### Choosing the pressure for a set lattice parameter a in Zr2HfTiO8 (P-4m2)

The task is to find the pressure at which Zr2HfTiO8 (P-4m2) has a lattice parameter a of 3.464 Å, within 0.003 Å. The calculations use PBEsol in GPAW. The available settings are limited to 0, 4, 8 and 16 GPa.

The first run is at 0 GPa and gives 3.528 Å. So far the value is too high. It is known that pressure usually shortens the lattice parameters. This points to 4 GPa as the next setting. The result is 3.510 Å. A straight line through the last two runs reaches the target near 14.2 GPa. The nearest available setting is 16 GPa, which gives 3.464 Å. The result is close enough to the target. No further runs are needed.